### Search for a specified elastic constant C33 in crystals that contain barium

The aim is to find, among 11 crystals that contain barium, one whose elastic constant C33 equals 74.64 GPa within 8.00 GPa. Candidates are calculated one at a time with MACE-MPA-0, using MACE. The formation energy of each candidate is known from earlier calculations and is listed below.

```
candidate             formation energy (eV/atom)
Ba3In2O6 (I4/mmm)                          -2.27
Ba2O3 (I4_1md)                             -2.19
Ba2RuSnO6 (P4/mmm)                         -2.06
BaLiP (P-62m)                              -0.84
BaAu2SnO4 (P-3m1)                          -1.12
BaSrGe2O6 (P4/mmm)                         -2.27
Ba2TaRuO6 (P4/mmm)                         -2.55
Ba4Hf5PbO15 (P4/mmm)                       -3.36
BaPbO2 (R-3m)                              -1.56
Ba2ZrNbO6 (P4/mmm)                         -3.13
Ba2SrZr3O9 (P4/mmm)                        -3.37
```

Earlier results for crystals that contain barium link a higher formation energy to a lower elastic constant C33 in most cases, and the candidates are chosen accordingly.

The calculation begins with Ba2ZrNbO6 and yields 279.11 GPa. Being above the target, the result calls for a higher formation energy. The next candidate, BaAu2SnO4 at -1.12 eV/atom, gives 160.73 GPa. This is above the target, so a crystal with a higher formation energy is next: BaLiP, with -0.84 eV/atom. It gives 77.89 GPa. The search is thus complete after three runs, with this crystal as the result.